This search determines the strain along [001] under uniaxial stress that brings the volume per atom of CdTe (zinc blende) to 36.626 Å³, within 0.020 Å³. Calculations use PET-OMat-S and are performed in UPET. Runs are available only at the following settings: -3, -1.5, 0, +1.5 and +3 %.

Starting at 0 %, the result is 36.379 Å³. As stretching a crystal usually gives it more volume, a value that is too low indicates on which side to continue. The next run uses +3 % and yields 36.613 Å³. The search is terminated: the tolerance is satisfied after two runs.